The aim is to identify, from 16 crystals of space group I-4m2, a crystal whose estimated Vickers hardness equals 31.42 GPa with a tolerance of 0.60 GPa. Candidates are calculated one after another with PET-OMat-S in UPET 0.3.1. The candidates are listed below together with their volume per atom, as obtained in earlier calculations.

```
candidate	volume per atom (Å³)
AlGa2In2As5	25.974
Ga2InP3	22.638
AlGa2Sb3	30.089
Al2InB5N8	8.288
Ga3SbAs2	25.835
AlGa2PN2	13.934
B3PN2	7.683
In5As4N	26.354
Si4Ge5Sn	23.369
Ga2InN3	13.102
Ga2BAsP2	18.289
Ga2InSbAs2	27.793
Al3As2P	22.610
Al2InAs2P	24.368
Ga2InAs3	25.709
Ga2InSb3	32.144
```

Earlier results for crystals of space group I-4m2 indicate that those with a larger volume per atom mostly have a lower estimated Vickers hardness, and this trend guides the choice of candidates. The first candidate, Ga3SbAs2, gives an estimated Vickers hardness of 5.02 GPa. As this falls short of the target, a crystal with a smaller volume per atom is chosen next: Al2InB5N8, with 8.288 Å³, which gives 19.66 GPa. Since the result lies below the target, the next candidate should have a smaller volume per atom. The choice is B3PN2 (7.683 Å³), giving 31.19 GPa. After three runs, B3PN2 is found to give 31.19 GPa, within tolerance of the target.